At what strain along [1-100] under uniaxial stress does the volume per atom of Nb3VSiC3 (P3m1) come to 11.941 Å³, within 0.006 Å³? Calculations with r2SCAN in VASP 6.6.1 will settle this. We should keep in mind that runs can only be made at the following settings: -3, -2, -1 and 0 %.

We begin at 0 % and obtain 11.982 Å³. The value so far is too high. Since stretching a crystal usually gives it more volume, the next setting should lie on the side this indicates, and so we take −2 %, which gives 11.898 Å³. A straight line through the last two runs reaches the target at about −1.0 %. The nearest available setting is −1 %, and it gives 11.941 Å³. With this the target of 11.941 Å³ is reached within the tolerance, and the search ends after three runs.